To find which of 14 crystals of three elements reaches a band gap of 1.1 eV within 0.1 eV, calculations with HSE06@PBE in GPAW are made candidate by candidate. The crystal structures had been relaxed with PBEsol before these calculations.

Listed below is the mean atomic mass of every candidate, which is known in advance.

| candidate | structure | mean atomic mass (u) |
|---|---|---|
| Cd2SnO4 | Imma | 58.2 |
| KYS2 | R-3m | 48.0 |
| Al5BAs6 | Pmm2 | 49.6 |
| In2HgS4 | spinel | 79.8 |
| SiSn3C4 | P-43m | 54.0 |
| LuNbO4 | P2/c | 55.3 |
| Mg3ZnO4 | P4/mmm | 25.3 |
| Tl2SnSe3 | P-1 | 127.4 |
| NaLi7Se4 | P-43m | 32.3 |
| HfSn2O6 | P-3m1 | 56.9 |
| LaH2F | P6/mmm | 40.0 |
| Sr3GeTe | P3m1 | 92.6 |
| TaAlO4 | Cmmm | 45.3 |
| MgCdS2 | P-4m2 | 50.2 |

Since earlier results for crystals of three elements show a higher mean atomic mass mostly going with a smaller band gap, the candidates are chosen accordingly. To begin with, In2HgS4 is calculated and yields 1.5 eV. Too high a result calls for a higher mean atomic mass, and Sr3GeTe, with 92.6 u, gives 1.0 eV. The crystal thus meets the target within the tolerance, and the search ended.